At which share of Sn replaced by Ge does the volume per atom of Si3Sn (P3m1) come to 22.048 Å³, to within 0.100 Å³? This question is addressed through MACE-MPA-0 calculations carried out in MACE. Calculations can be carried out only at the following settings: 0, 33.3, 66.7 and 100 %.

The initial run was made at 100 % and produced 21.195 Å³. The starting setting was the most extreme one available. Its value fell short of the target. Settings on the far side do not exist, so the search moved the other way. With 33.3 %, the value is 22.954 Å³. A linear estimate from the last two results places the target at about 68 %. The run was made at 66.7 %, the closest setting available, and yielded 22.032 Å³. This lies within the tolerance of the target, and the search is concluded after three runs.